The aim was to find the biaxial strain in the (010) plane at which the density of WMoN2 (Pmm2) reached 11.9 g/cm³, within 0.1 g/cm³. Calculations with PBE in VASP were used to answer this. Only the settings 0, +1.5, +3 and +4.5 % were available for the runs.

The first run, at 0 %, gave 12.4 g/cm³.

At this point the result was too high. It is known that stretching a crystal usually lowers its density. The search therefore moved to +3 %, which gave 11.9 g/cm³. This met the target: at +3 % the value was 11.9 g/cm³, after two runs in total.